I search for the strain along [100] under uniaxial stress at which the volume per atom of Si5Sn (I-4m2) comes to 22.46 Å³, accepting a deviation of 0.02 Å³. Each run is a MACE-MPA-0 calculation in MACE. The settings available to me are -3.6, -2.4, -1.2 and 0 %, and nothing in between.

The first run, at 0 %, gives 22.71 Å³. -2.4 % is the next setting I try, because the value is too high and stretching a crystal usually gives it more volume. It yields 22.47 Å³. That is close enough to the target of 22.46 Å³, and I stop.